Finding the biaxial strain in its plane that sets the film height of NbMoSe4 (single layer)

The aim is to find the biaxial strain in its plane at which NbMoSe4 (single layer) has a film height of 3.33 Å within 0.01 Å, using PET-MAD-S 1.6 calculations in UPET. Runs are available only at -1.6, -0.8, 0, +0.8 and +1.6 %.

The search starts at 0 %, where the value is 3.31 Å.

Too low, but one run gives no direction. A second run at −0.8 % yields 3.33 Å. The result matches the target of 3.33 Å within the tolerance, so the search stops after two runs.